At what share of Ga replaced by Zn does the lattice parameter a of GaP (wurtzite) reach 3.8593 Å, within 0.0070 Å? Calculations with PET-OMat-S in UPET answer this. Each run must use one of the listed settings. These are 0, 5.56, 12.5 and 25 %.

At 25 %, the first run gives 3.8464 Å.

Because the first run sat at the end of the range and came out too low, only one side can be searched. 12.5 % is tried next. It yields 3.8830 Å.

Between 12.5 % and 25 % lies the target, 3.8593 Å. These two settings are neighbours. Yet neither result is within the tolerance. The nearer one is 25 %, giving 3.8464 Å. Drawing a straight line between them, the target is reached at about 20.6 %.